## Search for a prescribed gap between filled and empty levels among nitrogen-doped crystals

Which of 9 nitrogen-doped crystals has a gap between filled and empty levels of 0.317 eV, within 0.010 eV? We calculate the gap between filled and empty levels one candidate at a time with PBEsol in the unnamed code.

Each candidate's change in volume per atom, taken from earlier calculations, is listed in the table.

| candidate | crystal structure | defect | change in volume (%) |
|---|---|---|---|
| NaInRe2O8 | I-4 | N-doped, cell of 24 atoms | -13.286 |
| BaTi2PbO6 | I4mm | N-doped, cell of 40 atoms | 0.840 |
| Mg3ZnO4 | R-3m | N-doped, cell of 32 atoms | 0.430 |
| In2O3 | Ia-3 | N-doped, cell of 40 atoms | 0.362 |
| SrS | rock salt | N-doped, cell of 54 atoms | -1.062 |
| C | P6_3/mmc | N-doped, cell of 72 atoms | -0.069 |
| MgVO3 | Cmcm | N-doped, cell of 40 atoms | 0.014 |
| MgV2O6 | Amm2 | N-doped, cell of 36 atoms | 0.060 |
| Ba2ZrSnO6 | P4/mmm | N-doped, cell of 40 atoms | 0.556 |

The choice is guided by earlier results for nitrogen-doped crystals: those with a larger change in volume per atom mostly have a larger gap between filled and empty levels.

First, N-doped SrS is calculated: 0.000 eV. Since the value lies below the target, we turn to N-doped Ba2ZrSnO6, whose change in volume per atom is larger at 0.556 %. It gives 0.287 eV. Linear estimation suggests a change in volume per atom of about 0.725 %. Among those left, N-doped BaTi2PbO6 (0.840 %) is closest, with a result of 0.323 eV. This crystal is the one sought, and the search ends.